To find a crystal among 10 crystals that contain aluminium whose elastic constant C11 is 77.58 GPa, within 7.00 GPa, we run PET-OMAD-S calculations in UPET for one candidate at a time.

For each candidate the volume per atom is already known from earlier calculations. These values are collected below.

```
candidate          volume per atom (Å³)
AlCl3 (R-3c)                     20.019
V2AlRe (Heusler)                 13.583
Al3Ag (P4/mmm)                   16.138
Al5As2PN2 (R3m)                  16.877
Al2CuRu3 (P-3m1)                 12.915
CaAl2GaAs (P3m1)                 21.308
HfAlAu2 (Heusler)                17.459
YAlIn2N4 (I4/mmm)                12.118
Al2Ga3InP6 (P3m1)                21.082
AlAg (P-3m1)                     16.265
```

In earlier results for crystals that contain aluminium, the volume per atom and the elastic constant C11 mostly move in opposite directions, those with a larger volume per atom having a lower elastic constant C11. We follow this trend in choosing. We begin with HfAlAu2, which gives 158.74 GPa. The result is too high. Following the rule of thumb, we pick AlCl3, which has a larger volume per atom of 20.019 Å³, and obtain 74.22 GPa. It matches the target of 77.58 GPa, and the search stops with this crystal.